Calculations with PET-OMat-S, performed in UPET 0.3.1, are used to determine the pressure at which the lattice parameter c of Ni2HgSi (P4/mmm) equals 6.378 Å to within 0.020 Å. Within this study, a crystal can be evaluated at 0, 4, 8, 12 and 16 GPa only.

At 0 GPa, the initial calculation yields 6.673 Å.

The result up to this point is too high. Given that pressure usually shortens the lattice parameters, the setting 8 GPa is examined next. It gives 6.496 Å.

The last two results, joined by a straight line, point to about 13.3 GPa. Calculation at the nearest available setting, 12 GPa, returns 6.431 Å.

A linear estimate from the last two runs places the target near 15.3 GPa. The closest setting available is 16 GPa, which yields 6.371 Å.

With 6.371 Å at 16 GPa, the target of 6.378 Å is met. The search required four runs.